Goal: a band gap of 5.243 eV (tolerance 0.100 eV) among 10 crystals that contain aluminium. Method: PBEsol0 in VASP 6.6.1, one candidate per run. All structures used here had first been relaxed with r2SCAN.

Known mean atomic mass of the candidates:

| candidate | structure | mean atomic mass (u) |
|---|---|---|
| ScAl2GaIn2N6 | Cm | 40.2 |
| Sc3Al3Ga2N8 | Cmm2 | 29.2 |
| Al3GaInP5 | R3m | 42.0 |
| AlIn2SbAs2 | Cm | 88.0 |
| Al4Ga3InN8 | Cm | 34.0 |
| Al2GaSb2As | Imm2 | 73.7 |
| AlIn4N5 | R3m | 55.6 |
| InAlSb2 | P3m1 | 96.3 |
| AlGa2In3Sb6 | P31m | 103.5 |
| AlN | zinc blende | 20.5 |

For crystals that contain aluminium, earlier results show that a higher mean atomic mass mostly goes with a smaller band gap, and I choose the next candidate on that basis. I began with AlIn4N5, whose band gap I calculated as 1.507 eV. To bring the value up, I picked AlN, with a lower mean atomic mass (20.5 u), and got 5.188 eV. That matches the target of 5.243 eV within the tolerance, so this is the crystal I was after.